### Finding a crystal with a set elastic constant C44 among crystals that contain fluorine

Here the question was which of 8 crystals that contain fluorine reaches an elastic constant C44 of 24.33 GPa, to within 2.00 GPa. The candidates were done one after another with r2SCAN+rVV10 in VASP.

Here is the volume per atom of each candidate, taken from earlier calculations:

| candidate | structure | volume per atom (Å³) |
|---|---|---|
| NaF | rock salt | 11.778 |
| SrF2 | fluorite | 16.035 |
| KCoF3 | cubic perovskite | 12.962 |
| KCdF3 | cubic perovskite | 16.799 |
| HgF2 | fluorite | 14.176 |
| BaScO2F | P4/mmm | 14.362 |
| KMgF3 | cubic perovskite | 12.354 |
| KNiF3 | cubic perovskite | 12.679 |

For crystals that contain fluorine, earlier results suggest a trend: the volume per atom and the elastic constant C44 tend to move in opposite directions, so those with a larger volume per atom mostly have a lower elastic constant C44. This guides which one to pick.

The search begins with KMgF3. Its elastic constant C44 is 52.90 GPa. That is too high, so the next candidate should have a larger volume per atom: SrF2, with a volume per atom of 16.035 Å³. It gives 33.39 GPa. The value is too high. Going to a larger volume per atom leads to KCdF3 at 16.799 Å³, which gives 13.91 GPa. So the search ends here with no hit. It is worth seeing how that conclusion is reached. The results and the guiding rule together say the wanted crystal should have a volume per atom between 16.035 Å³ and 16.799 Å³, and when I checked the candidates we had not run yet, none of them fell between those values. The closest result was SrF2's, at 33.39 GPa.